The search is for one of 12 crystals that contain tin with a Debye temperature of 400.10 K, give or take 10.00 K. Each candidate is calculated in turn with SevenNet-l3i5 in SevenNet 0.13.0. Previous calculations provide a starting point: the mean nearest-neighbour distance of each candidate, shown here.

| candidate | mean nearest-neighbour distance (Å) |
|---|---|
| Mg2Ti3SnO10 (Cm) | 1.9321 |
| MgSnAs2 (R3m) | 2.6142 |
| VSn3Se2S6 (C2) | 2.4999 |
| Ge3Sn3N8 (P-6) | 1.9147 |
| Ca3Hf4SnO12 (Im-3) | 2.1695 |
| SiGeSnPbO8 (Imm2) | 1.8805 |
| Sc2CdSnO6 (P-6m2) | 2.0663 |
| Mg2Zn4CdSnO8 (P1) | 2.0283 |
| Si11Sn (P3m1) | 2.3934 |
| Si5Ge6Sn (C2) | 2.4404 |
| MgHgGeSnO6 (R3) | 2.0058 |
| ZrHf2SnO8 (Pm) | 2.0665 |

For crystals that contain tin, earlier results show that mean nearest-neighbour distance and Debye temperature tend to move in opposite directions: a larger mean nearest-neighbour distance mostly means a lower Debye temperature. We use this to pick the next candidate.

1. First up is MgSnAs2, and its Debye temperature is 194.37 K.
2. The value lies below the target. A crystal with a smaller mean nearest-neighbour distance should help, so ZrHf2SnO8 (2.0665 Å) is next, giving 395.53 K.

This is the crystal we were looking for.